## Adjusting pressure to set the lattice parameter c of AgAuPd6Sn4 (P-3m1)

Calculations with r2SCAN in VASP 6.6.1 were used to find the pressure at which the lattice parameter c of AgAuPd6Sn4 (P-3m1) came to 11.44 Å, to within 0.01 Å. Runs were available for 0, 1.5, 3 and 6 GPa, and only for these.

Starting at 0 GPa, the calculation returned 11.49 Å.

The result up to this point was too high, and pressure usually shortens the lattice parameters. The search accordingly moved to 1.5 GPa, where the value was 11.44 Å.

The result lay within the tolerance of the target, so no further runs were made.